Biaxial strain in the (001) plane needed for a given mean nearest-neighbour distance in TiCu (P4/nmm)

For TiCu (P4/nmm), the aim is to locate the biaxial strain in the (001) plane at which the mean nearest-neighbour distance equals 2.511 Å within 0.002 Å. The runs below were done with LDA in VASP. Calculations for this entry are available only at -4.5, -3, -1.5 and 0 %.

Starting at −1.5 %, the calculation gives 2.522 Å. So far the result is too high. It is known that stretching a crystal usually moves its atoms apart, so −4.5 % is the natural next step, and it gives 2.504 Å.

By a linear estimate from the last two runs, the target should lie near −3.3 %. Using the closest available setting, −3 %, gives 2.511 Å. With this the result falls inside the tolerance, so no further runs are needed.